Using vdW-DF-cx in SIESTA, we search for the biaxial strain in the (001) plane that gives PHF2 (P2_12_12_1) a band gap of 2.79 eV, within 0.01 eV. Only the settings -2.25, -1.5, -0.75 and 0 % were available for the calculations.

Starting with -2.25 %, we get 2.67 eV.

Because the starting setting was already at the edge of the range, a result that is too low leaves the search with only one direction to move in. Trying -0.75 % next gives 2.79 eV.

With this result inside the tolerance, we can stop the search.